Target: a longitudinal speed of sound of 12.3 km/s, within 0.3 km/s, among 11 crystals of two elements. Each candidate is calculated separately with rev-vdW-DF2 in VASP. For reference, the mean atomic mass of each candidate, known beforehand:

```
candidate    structure  mean atomic mass (u)
InN        zinc blende                    64
ZnO        zinc blende                    41
SiC        zinc blende                    20
ZnO          rock salt                    41
CuTe         NiAs type                    96
PtRu3       Cu3Au type                   125
SiC           wurtzite                    20
PbTe         rock salt                   167
Cu3Pt       Cu3Au type                    96
ZnO           P4_2/mnm                    41
LiGa3       Cu3Au type                    54
```

Guide for the choice: in earlier results for crystals of two elements, those with a higher mean atomic mass mostly have a lower longitudinal speed of sound. ZnO (zinc blende) goes first and comes out at 5.8 km/s. The result is below the target, so the next candidate should have a lower mean atomic mass. SiC (zinc blende) has 20 u and comes out at 12.1 km/s. This crystal fits the target of 12.3 km/s. The search ends here.